We search 12 crystals that contain phosphorus for a density of 3.040 g/cm³, within 0.100 g/cm³, calculating one candidate at a time with PBE in VASP.

The candidates and their known mean atomic masses are as follows.

```
candidate	mean atomic mass (u)
P3N2 (P-62m)	24.19
Ga2InP3 (I-4m2)	57.86
BP (P6_122)	20.89
Zn3AuP (Pm-3m)	84.82
In5P3 (Pm-3m)	83.38
Ti2PTe2 (P-3m1)	76.38
P2S (P4_2/nmc)	31.34
P3C (Im-3m)	26.23
Ga2SbP3 (P6/mmm)	59.02
Al2PO (P-6m2)	25.23
LiNbP2 (P-6m2)	40.45
Ga4Bi3P (P-43m)	117.10
```

Within crystals that contain phosphorus, earlier results link a higher mean atomic mass to a higher density in most cases. This points the search to the next candidate.

The calculation for LiNbP2, the first candidate, gives 4.347 g/cm³.

This is too high, so a crystal with a lower mean atomic mass is next: BP, with 20.89 u. It gives 1.927 g/cm³.

A straight line through the last two results puts the target at a mean atomic mass of about 29.89 u. Of the remaining candidates, P2S comes nearest, with 31.34 u, and it gives 3.064 g/cm³.

This crystal is therefore the one sought, and the search ends after three runs.